Reaching a chosen lattice parameter c in TaB2 (P6/mmm) by adjusting pressure

We want to find the pressure at which TaB2 (P6/mmm) attains a lattice parameter c of 3.3018 Å, to within 0.0010 Å. This is done with a series of calculations using PBE in Quantum ESPRESSO. Runs can be made at 0, 2, 4 and 6 GPa, but not at values in between or beyond these.

Starting at 0 GPa, we obtain 3.3280 Å. The result up to this point is too high. It is known that pressure usually shortens the lattice parameters, so the setting has to be shifted accordingly, and with 2 GPa the calculation gives 3.3191 Å.

From the last two points, a straight line hits the target at about 5.9 GPa. Running at 6 GPa, as close as the settings allow, yields 3.3021 Å. This meets the target of 3.3018 Å within the tolerance, and so the search is finished.